### A crystal with a chosen net spin moment per atom from among crystals that contain iron

We search 9 crystals that contain iron for one with a net spin moment per atom of 1.528 μB (to within 0.060 μB), calculating candidates one by one with revTPSS in VASP 6.6.1.

From earlier calculations, the candidates have the following values of mean nearest-neighbour distance.

```
candidate           mean nearest-neighbour distance (Å)
GaFe2Co (F-43m)                                   2.444
Mn2FeO4 (spinel)                                  1.966
Fe3Sn (Cu3Au type)                                2.661
FeNi2O4 (spinel)                                  1.925
Fe3As (Pm-3n)                                     2.347
Mn2FeSnC (P4/mmm)                                 2.079
LaFeO3 (R3m)                                      2.053
MnFeNiPt (P4mm)                                   2.528
Fe2CoSi (F-43m)                                   2.399
```

In earlier results for crystals that contain iron, candidates with a larger mean nearest-neighbour distance were mostly those with a larger net spin moment per atom. This informs which one we try next. We start with FeNi2O4, which gives 0.286 μB. Since the value falls short, we try Fe2CoSi, whose mean nearest-neighbour distance is larger at 2.399 Å. It gives 1.244 μB. The last two results point, on a straight line, to a mean nearest-neighbour distance of about 2.540 Å. The nearest remaining crystal is MnFeNiPt, with 2.528 Å, giving 1.879 μB. By a linear estimate the target lies at a mean nearest-neighbour distance of about 2.457 Å. GaFe2Co (2.444 Å) is the nearest candidate left and gives 1.299 μB. The search closes here with no crystal found. Based on the results and the search rule, the wanted crystal should have a mean nearest-neighbour distance between 2.444 Å and 2.528 Å. No remaining candidate lies there, and the nearest value came from GaFe2Co, with 1.299 μB.